### Locating the biaxial strain in the (001) plane at which CaSe (rock salt) reaches the wanted minimum direct gap

Task for CaSe (rock salt): tune the biaxial strain in the (001) plane until the minimum direct gap hits 4.41 eV, within 0.01 eV. All runs use G0W0@PBE in VASP. Before these calculations, another method, PBEsol, relaxes the crystal structures. We can run the calculations only at -3, -2, -1 and 0 %.

Starting point −1 %. Result: 4.56 eV. Too high so far, and the direction is unclear from a single run. We add a run at 0 %: 4.64 eV.

From the last two runs a straight line gives roughly −2.9 %. We take −3 % as the nearest setting. Result: 4.40 eV. This meets the target of 4.41 eV, so no further runs are needed.